**Screening crystals that contain platinum by Debye temperature**

The aim is to find, among 11 crystals that contain platinum, one with a Debye temperature of 340.68 K, give or take 7.00 K. Candidates are calculated one by one with PET-MAD-S 1.6 in UPET 0.3.1. Earlier calculations already give the volume per atom of each candidate:

| candidate | structure | volume per atom (Å³) |
|---|---|---|
| VPt2 | Immm | 14.420 |
| CoPtSeO | R3m | 13.632 |
| Ag2Pt3 | C2/m | 16.114 |
| Y2PdPtBi2 | R3m | 24.921 |
| ZnPt | P4/mmm | 14.159 |
| Sr2AgPt | R3m | 35.148 |
| K2PtF4 | P4/mmm | 18.198 |
| PtPb2 | fluorite | 25.835 |
| TiNbPtRu | P4mm | 15.609 |
| LiAlPtSn | F-43m | 16.078 |
| Pd3PtSi2Ge2 | Pm | 15.565 |

In earlier results for crystals that contain platinum, a lower Debye temperature mostly came with a larger volume per atom, so the volume per atom serves as a guide.

1. For the first candidate, ZnPt, the calculated Debye temperature is 284.86 K.
2. The result is below the target. Moving to a smaller volume per atom, we try CoPtSeO (13.632 Å³), which gives 345.11 K.

This is the crystal we were looking for, found after two runs.